The question here is which strain along [010] under uniaxial stress brings the volume per atom of Ta2O5 (Pmm2) to 12.129 Å³, with a tolerance of 0.020 Å³. The runs were done with PBEsol in the unnamed plane-wave code. The set of possible settings is limited to -3.6, -2.4, -1.2 and 0 %.

We start at 0 % and obtain 12.349 Å³. Our value is too high. It is known that stretching a crystal usually gives it more volume. Following that, we try −2.4 % and obtain 12.178 Å³. A straight line through the two latest results hits the target at about −3.1 %. The closest setting is −3.6 %, with a result of 12.095 Å³. Between −3.6 % and −2.4 % the result crosses the target of 12.129 Å³, yet neither setting is close enough. The best we can offer is −3.6 %, which gives 12.095 Å³. Interpolating linearly between the two gives an estimate of about −3.1 %.